**Finding a chosen formation energy among crystals that contain lanthanum**

Here we look for a crystal among 13 crystals that contain lanthanum with a formation energy of −1.888 eV/atom, within 0.100 eV/atom, calculating the formation energy with r2SCAN in VASP candidate by candidate. From earlier calculations, the candidates have the following values of mean nearest-neighbour distance.

| candidate | structure | mean nearest-neighbour distance (Å) |
|---|---|---|
| La3Ni2 | R-3 | 2.83 |
| Li2LaAlO4 | C2/m | 1.90 |
| ThLa2Cd3Ir3 | Amm2 | 2.90 |
| LaSc3Al4O12 | Im-3m | 1.98 |
| LaLu2ScS6 | Pmn2_1 | 2.64 |
| LaPtSb | half-Heusler | 2.96 |
| NaLaSi2O6 | P4/mmm | 1.93 |
| LaSc3O6 | Imm2 | 2.09 |
| La2H2C | I-4m2 | 2.41 |
| LaAgSO | P3m1 | 2.41 |
| La3YTa2Nb2O16 | C2 | 1.97 |
| La2Zn6Si3Pb | P-6m2 | 2.69 |
| LaAl2Bi5O12 | Cm | 2.01 |

Among crystals that contain lanthanum, a larger mean nearest-neighbour distance has mostly gone with a higher formation energy in earlier results. That is a useful guide for picking the next candidate. First up is LaPtSb, with a result of −1.314 eV/atom. To bring the value down, a crystal with a smaller mean nearest-neighbour distance is needed. La3Ni2, with a mean nearest-neighbour distance of 2.83 Å, gives −0.227 eV/atom. La3Ni2 breaks the rule of thumb, moving away from the target. So the mean nearest-neighbour distance is only a rough guide, and the search goes on from here. To bring the value down, a crystal with a smaller mean nearest-neighbour distance is needed. LaAgSO, with a mean nearest-neighbour distance of 2.41 Å, gives −1.955 eV/atom. That is close enough to −1.888 eV/atom, which makes this the crystal the search was after.